## Matching a wanted effective electron mass within a set of crystals that contain germanium

The question was which of 11 crystals that contain germanium had an effective electron mass of 0.29 mₑ, within 0.01 mₑ. The effective electron mass was calculated with PBE in Quantum ESPRESSO 7.5, one candidate at a time. For each candidate, the minimum direct gap was available from previous calculations, as the table shows.

```
candidate           structure  minimum direct gap (eV)
ZrSi4GeN8                 I-4                      2.3
TiGeO3       cubic perovskite                      2.2
SiGeO4                  F-43m                      4.1
SiGeO4                   P6_3                      4.3
K2GeBr6                 Fm-3m                      0.6
SiGe2SnO8                Pmmm                      1.4
Zn2Ge2AsP3                 C2                      0.9
SiGeN2O                    Cm                      3.4
SiGe5N8                 F-43m                      1.9
SiGe3SnPbN8                Pm                      0.7
GeO2                   P3_121                      3.3
```

Previous results had indicated that, among crystals that contain germanium, a larger minimum direct gap usually meant a larger effective electron mass, and candidates were chosen with this in view. The first crystal calculated was GeO2. Its effective electron mass came out at 0.42 mₑ. The result exceeded the target, and a candidate with a smaller minimum direct gap was chosen, TiGeO3 at 2.2 eV. This gave 0.29 mₑ. This result met the target of 0.29 mₑ within the tolerance, so the crystal sought had been identified after two runs.